Searching sheets that contain sulfur for a target electron affinity

Target: an electron affinity of 5.69 eV, within 0.07 eV. The candidates are 16 sheets that contain sulfur. Their electron affinity is calculated one by one with LDA in SIESTA 5.4.2. All structures had first been relaxed with r2SCAN+D3(BJ). Each candidate already has a calculated band gap. The values are as follows.

\begin{tabular}{lrr}
\hline
candidate & form & band gap (eV) \\
\hline
GaS & single layer & 2.5 \\
ZrHfTiS6 & single layer & 0.7 \\
InSb2S4Cl & 2 layers & 1.4 \\
In2SeS & 2 layers & 1.1 \\
In6Se5S & 2 layers & 1.0 \\
Zr2Hf3SeS9 & single layer & 0.9 \\
Sn3Se2S4 & single layer & 0.9 \\
W2Se3S & single layer & 1.7 \\
Pt2Sn3S10 & 2 layers & 1.4 \\
Sb2S3 & 2 layers & 1.2 \\
Sb4Se3S3 & 2 layers & 0.9 \\
Zr2PtSnS8 & 2 layers & 1.0 \\
MoSeS & 2 layers & 1.3 \\
PtSn2S6 & 2 layers & 1.4 \\
WMoSe2S2 & single layer & 1.5 \\
Pt2Se3S & single layer & 1.4 \\
\hline
\end{tabular}

Among sheets that contain sulfur, a larger band gap mostly goes with a smaller electron affinity. Earlier results show this. The choice of candidate follows from it. The opening candidate is In2SeS, with a result of 4.81 eV. The result is too low. Next comes ZrHfTiS6, with a smaller band gap of 0.7 eV. Its value is 5.64 eV. The match is found. The search ends here, after two runs.